We look for the biaxial strain in the (100) plane at which AgSbS2 (C2/c) has an effective electron mass of 0.638 mₑ, within 0.006 mₑ. The runs use r2SCAN in VASP. Only the following settings are available for calculation: -2.4, -1.2, 0, +1.2 and +2.4 %.

Starting at 0 % gives 0.604 mₑ. Too low. To find the direction, a second run follows at +2.4 %, with the result 0.672 mₑ. Fitting a straight line to the last two runs gives roughly +1.2 %. The closest setting is +1.2 %, where the value is 0.634 mₑ. With 0.634 mₑ at +1.2 %, the condition is fulfilled after three runs.